# Si4Ge3C (P-43m): setting the volume per atom by biaxial strain in the (111) plane

Goal: find the biaxial strain in the (111) plane at which the volume per atom of Si4Ge3C (P-43m) reaches 18.928 Å³, within 0.040 Å³. Calculations with PBEsol in GPAW are used to answer this. Runs can be done at 0, +1, +2 and +3 % only.

Run 1, at 0 %, comes out at 18.085 Å³. With the value too low and the fact that stretching a crystal usually gives it more volume, +1 % is the next setting to run. It yields 18.361 Å³.

The target should fall at about +3.1 %, going by a straight line through the last two runs. +3 % is the nearest available choice and gives 18.922 Å³. That is within tolerance, so the search stops here.

Every run mentioned above appears in the table below, in run order.

\begin{tabular}{lr}
\hline
strain (\%) & volume per atom (Å³) \\
\hline
0 & 18.085 \\
1 & 18.361 \\
3 & 18.922 \\
\hline
\end{tabular}